# Matching a required minimum direct gap within crystals that contain aluminium

The question is which of 9 crystals that contain aluminium has a minimum direct gap of 2.24 eV, within 0.06 eV. I calculate the minimum direct gap with AM05 in SIESTA 5.4.2, one candidate at a time.

For each candidate, the volume per atom is known from earlier calculations:

| candidate | volume per atom (Å³) |
|---|---|
| Al3InP4 (Amm2) | 21.919 |
| YAlN2 (P3m1) | 14.112 |
| AlIn2P3 (Imm2) | 23.947 |
| ScAlN2 (R-3m) | 9.784 |
| AlIn2Sb3 (Imm2) | 33.139 |
| Al2O3 (C2/m) | 9.485 |
| AlCuO2 (P6_3/mmc) | 10.005 |
| AlInO3 (R3m) | 11.102 |
| GaAlAs2 (P-4m2) | 23.169 |

Earlier results for crystals that contain aluminium show that those with a larger volume per atom mostly have a smaller minimum direct gap. This relation guides the choice among the candidates. The first candidate is ScAlN2, with a minimum direct gap of 2.51 eV. Above the target, so next comes AlCuO2, whose volume per atom is larger at 10.005 Å³. It gives 2.63 eV. With AlCuO2 the result moved away from the target. So volume per atom alone does not settle it, and I continue. Since the result is above the target, I picked a crystal with a larger volume per atom: AlInO3, at 11.102 Å³. It gives 2.26 eV. The result meets the target value 2.24 eV, so this is the crystal I was looking for.